The question here is which pressure sets the density of KScHf2O6 (Amm2) to 6.895 g/cm³, within 0.030 g/cm³, and we answer it with PET-MAD-S 1.6 calculations in UPET 0.3.1. The available settings are 0, 5, 10 and 15 GPa, and no others.

The search begins at 0 GPa, where the result is 6.475 g/cm³.
The value so far is too low. Since pressure raises the density, the next run moves to 10 GPa, which gives 6.881 g/cm³.
The result meets the target within the tolerance, and the search stops after two runs.